For HfSi2N4 (R3m), we search for the biaxial strain in the (11-20) plane that brings the minimum direct gap to 2.39 eV within 0.02 eV. Each run is a PBE calculation in CP2K 2026.2. We took the structures as relaxed with PBEsol and did not relax them again. Only the settings -3, -2, -1 and 0 % can be computed, and the search is restricted to these values.

The first run, at 0 %, gives 2.54 eV. Because the first run already sat at the end of the range and came out too high, every remaining setting lies on one side of it. We therefore continued with -2 % and obtained 2.38 eV. This meets the target of 2.39 eV within the tolerance, so no further runs are needed. For reference, interpolating between runs gives about -1.87 % as the setting for exactly 2.39 eV.